# Adjusting the pressure to bring YSc2Ga3N6 (P3m1) to a target mean nearest-neighbour distance

YSc2Ga3N6 (P3m1): which pressure gives a mean nearest-neighbour distance of 2.1710 Å, to within 0.0010 Å? Calculations with PBEsol in VASP should answer this. The available settings are 0, 3, 6 and 9 GPa. No runs are possible between or beyond them.

The first calculation, at 0 GPa, comes out at 2.1911 Å. 6 GPa next, because the value is too high and pressure usually brings the atoms closer together. Result: 2.1706 Å. Inside the tolerance, so search finished. Total: two runs. Interpolated between runs: 2.1710 Å exactly at roughly 5.88 GPa.